## Selecting crystals of four elements by mean nearest-neighbour distance

This entry searches 10 crystals of four elements for a mean nearest-neighbour distance of 2.46 Å within 0.02 Å. Each candidate is calculated in turn with SevenNet-0 in SevenNet.

Candidates listed with their known mean atomic mass:

```json
[
  {"candidate": "FeNiPtIr (P2/m)", "mean atomic mass (u)": 125.5},
  {"candidate": "LaScSb2O6 (R3m)", "mean atomic mass (u)": 52.3},
  {"candidate": "MgMnNi4Sn2 (P4/mmm)", "mean atomic mass (u)": 68.9},
  {"candidate": "Hf3VSi4Ge4 (C222)", "mean atomic mass (u)": 82.4},
  {"candidate": "ZrPtPb3O7 (I4mm)", "mean atomic mass (u)": 85.0},
  {"candidate": "Sr2ZrSnO6 (I4/m)", "mean atomic mass (u)": 48.1},
  {"candidate": "Cd5HgTe5Se (Cm)", "mean atomic mass (u)": 123.3},
  {"candidate": "ZnPt3S4O2 (Amm2)", "mean atomic mass (u)": 81.1},
  {"candidate": "CaCuAuSn2 (P2/c)", "mean atomic mass (u)": 107.6},
  {"candidate": "Zn4TeSe2S (Pmm2)", "mean atomic mass (u)": 72.4}
]
```

The candidates are crystals of four elements. Earlier results for crystals of four elements indicate that a higher mean atomic mass mostly comes with a larger mean nearest-neighbour distance, and this guides which candidate is tried.

1. First candidate: LaScSb2O6, giving 2.04 Å.
2. This is too low, so a crystal with a higher mean atomic mass is next: Hf3VSi4Ge4, with 82.4 u. It gives 2.65 Å.
3. The last two results, joined by a straight line, point to a mean atomic mass of about 73.0 u. Of the remaining crystals, Zn4TeSe2S (72.4 u) is nearest, with 2.46 Å.

With this result the crystal meets the target of 2.46 Å, after three runs in all.